To establish the pressure at which the mean nearest-neighbour distance of InI (Cmcm) equaled 3.15 Å to within 0.01 Å, a series of PBEsol calculations was run in Quantum ESPRESSO 7.5. Only the settings 0, 1, 2, 3 and 4 GPa were available for the calculations.

The starting point was 0 GPa, with a result of 3.20 Å.
The result was too high, so the next setting was taken on the side indicated by the relation that pressure usually brings the atoms closer together. 1 GPa was then calculated, giving 3.18 Å.
Since the last change was in the correct direction but too small, we continued to 2 GPa and obtained 3.15 Å.
This met the target of 3.15 Å within the tolerance, completing the search after three runs.